**Screening crystals that contain scandium by band gap**

The task is to find, among 13 crystals that contain scandium, a crystal with a band gap of 0.496 eV, to within 0.100 eV. Each candidate is calculated separately with LDA in CP2K.

Known values of the mean nearest-neighbour distance from earlier calculations are given for all candidates in the table below.

| candidate | structure | mean nearest-neighbour distance (Å) |
|---|---|---|
| ScInCu2 | Heusler | 2.709 |
| Sc6TiTe2 | P-62m | 2.834 |
| La2Sc2Si3 | P-6m2 | 2.655 |
| ScInO3 | P6_3/mmc | 2.063 |
| Sc3AlN4 | P-6m2 | 2.074 |
| Sc4SbAs3Te4Se8 | R3m | 2.695 |
| Sc6VTe2 | P-62m | 2.798 |
| Sc3InN4 | R-3m | 2.226 |
| ScN | P4_2/mnm | 2.068 |
| ScCuAs2 | P4/nmm | 2.580 |
| ScAlInN3 | P2_1 | 1.954 |
| ScAlB2N4 | P3m1 | 1.656 |
| YSc2In2N5 | R3m | 2.270 |

Among crystals that contain scandium, a larger mean nearest-neighbour distance has mostly gone with a smaller band gap in earlier results. The search uses this to choose candidates. We start with ScN and obtain a band gap of 1.886 eV. Since the value is above the target, the next choice is ScCuAs2, whose mean nearest-neighbour distance is larger at 2.580 Å. The result is 0.000 eV. The result falls short of the target. We pick a crystal with a smaller mean nearest-neighbour distance, Sc3InN4 at 2.226 Å, and obtain 0.538 eV. With this result the target of 0.496 eV is met, and the search among the crystals is complete.